The task is to find, among 8 crystals of space group Cmc2_1 that contain nitrogen, a crystal with a minimum direct gap of 2.3 eV, within 0.1 eV. Each candidate is calculated in turn with HSE06 in the unnamed plane-wave code. The table below lists the mean nearest-neighbour distance for every candidate, taken from earlier calculations.

```
candidate  mean nearest-neighbour distance (Å)
Ga3SbN2                                   2.10
HC2N3                                     1.30
Ga3PN2                                    2.03
Mg2SbN3                                   2.00
TaZn2N3                                   1.96
Zn2GaNO2                                  1.92
Ge2N2O                                    1.78
Ga3AsN2                                   2.05
```

Among crystals of space group Cmc2_1 that contain nitrogen, a larger mean nearest-neighbour distance has mostly gone with a smaller minimum direct gap in earlier results, which helps us decide what to try. For Mg2SbN3, the first candidate, we obtain 2.8 eV. With the result above the target, the next choice is Ga3AsN2, which has a larger mean nearest-neighbour distance of 2.05 Å. Its result is 2.3 eV. That meets the target of 2.3 eV, and this crystal is the one we were after.